## CdTe (P3_121): tuning the volume per atom through the strain along [0001] under uniaxial stress

The question is this. At which strain along [0001] under uniaxial stress does the volume per atom of CdTe (P3_121) reach 31.35 Å³, within 0.01 Å³? Calculations with r2SCAN in VASP will answer it. Runs are possible at -1.5, -1, -0.5 and 0 %, and at no other setting.

We begin at 0 %. The result is 31.46 Å³.

The current value is too high. We recall that stretching a crystal usually gives it more volume. This points to -1 % as the next setting, and the calculation gives 31.39 Å³.

Drawing a straight line through the last two points, we expect the target near -1.57 %. The run at -1.5 %, the nearest setting, gives 31.35 Å³.

The target of 31.35 Å³ is thus met. The search required three runs.